Searching among crystals that contain aluminium for a crystal with a prescribed formation energy

In this protocol the formation energy of 11 crystals that contain aluminium is calculated one crystal after the other with PET-OMAD-S in UPET 0.3.1 until one of them reaches −0.1299 eV/atom within 0.0200 eV/atom.

The starting point is the mean nearest-neighbour distance of the candidates, taken from earlier calculations and given in the following table.

```
candidate      structure  mean nearest-neighbour distance (Å)
Y2Sc4AlGaN8         Fmmm                                2.181
Al2In3N5             R3m                                1.992
AlGaIn4As6            Cm                                2.517
AlP            rock salt                                2.514
Al2Ga2InP5         I-4m2                                2.383
Al3Ga2SbAs2P2         Cm                                2.415
AlIn5P6             P31m                                2.469
Al4CuPt             R-3m                                2.498
AlMo3C2         P6_3/mmc                                2.217
Al2GaSb3              Cm                                2.653
AlGa2As3            Imm2                                2.454
```

Among crystals that contain aluminium, a larger mean nearest-neighbour distance has in earlier results mostly gone together with a higher formation energy. The search uses this to decide which candidate to try. The calculation for Al2In3N5, the first candidate, yields −0.4963 eV/atom. Since the result lies below the target, we turn to a crystal with a larger mean nearest-neighbour distance, namely Y2Sc4AlGaN8 at 2.181 Å. It gives −1.6102 eV/atom. The result for Y2Sc4AlGaN8 moved away from the target, contrary to the rule of thumb, so the mean nearest-neighbour distance is evidently not the only factor. The search continues nonetheless. To raise the value toward the target, a crystal with a larger mean nearest-neighbour distance is chosen next: Al2GaSb3, at 2.653 Å, which gives −0.1178 eV/atom. This crystal thus meets the target within the tolerance, which concludes the search after three runs.